For InSb (I-4m2), we search for the share of Sb replaced by As that gives a density of 6.89 g/cm³, within 0.01 g/cm³, using PBE as implemented in VASP. We compute this quantity only at 0, 25, 50, 75 and 100 %.

The search begins at 50 %, which yields 6.84 g/cm³. The value falls short of the target. Since one run does not reveal the direction, we calculate a second point at 100 % and obtain 6.71 g/cm³. Drawing a straight line through the two latest results places the target at about 31 %. At the nearest setting, 25 %, we find 6.89 g/cm³. The result meets the tolerance, and no further runs are needed.

The following table collects every run in the order we carried it out.

| share replaced (%) | density (g/cm³) |
|---|---|
| 50 | 6.84 |
| 100 | 6.71 |
| 25 | 6.89 |